**Finding the biaxial strain in the (100) plane at which ZrTiPb2O6 (Pmm2) reaches a target minimum direct gap**

For ZrTiPb2O6 (Pmm2), the question was which biaxial strain in the (100) plane would bring the minimum direct gap to 2.61 eV, within 0.01 eV. Runs with PBE in Quantum ESPRESSO were made to settle it. The available settings were -2.25, -1.5, -0.75 and 0 %, and no calculations were made between or beyond them.

At 0 %, the first calculation gave 2.65 eV.

With the first run at the end of the available range and its result too high, every remaining candidate lay on one side. We took -0.75 % next and obtained 2.61 eV. The result was close enough to 2.61 eV, within the tolerance, and the search stopped here.